Finding a crystal with a given band gap among films that contain bismuth

The question is this. Which of 9 films that contain bismuth has a band gap of 0.609 eV, within 0.080 eV? The band gap is calculated for one candidate at a time, with PBEsol in the unnamed plane-wave code.

For each candidate, the mean nearest-neighbour distance has already been calculated. We collect these values here.

\begin{tabular}{lrrr}
\hline
candidate & crystal structure & film & mean nearest-neighbour distance (Å) \\
\hline
Ti3Pd2Bi(101) & – & 12 Å, Bi at the surface & 2.705 \\
In5Bi2P3(100) & I-4m2 & 4.4 Å & 2.570 \\
AlBiO3(11-20) & R3c & 5.4 Å & 1.866 \\
GaBiTeO6(11-20) & P312 & 7.8 Å & 1.934 \\
InTlBi2(100) & Pmma & 9.7 Å & 3.224 \\
InBi(101) & P4/nmm & 6.9 Å & 3.084 \\
LaBiO4(001) & C2/c & 8.3 Å & 2.132 \\
AgSnBi(10-11) & R-3m & 11.5 Å & 2.848 \\
CuBiS2(100) & Pnma & 9.2 Å & 2.356 \\
\hline
\end{tabular}

Among films that contain bismuth, a larger mean nearest-neighbour distance mostly goes with a smaller band gap. We use this to guide the search.

We begin with AlBiO3(11-20). The result is 2.327 eV. The result lies above the target. We therefore turn to a crystal with a larger mean nearest-neighbour distance: AgSnBi(10-11), at 2.848 Å. Its value is 0.000 eV. Drawing a straight line through the last two points, we expect the target at a mean nearest-neighbour distance of roughly 2.591 Å. We take In5Bi2P3(100) (2.570 Å), the nearest remaining. The result is 0.636 eV. This crystal meets the requirement, and the search ends.